The aim is the biaxial strain in the (001) plane that brings the volume per atom of Ir2SiGe (P2_1) to 14.13 Å³, within 0.02 Å³. Calculations with PBE in GPAW answer this. Runs exist for -1.5, -0.75, 0, +0.75 and +1.5 % and for no other setting.

Starting at -1.5 %, the result is 14.06 Å³.

The result is too low. It is known that stretching a crystal usually gives it more volume, which points to 0 %. The run at 0 % gives 14.22 Å³.

A straight line through the last two runs reaches the target at about -0.84 %. The nearest available setting, -0.75 %, gives 14.13 Å³.

The target is met at -0.75 %, with 14.13 Å³, after three runs.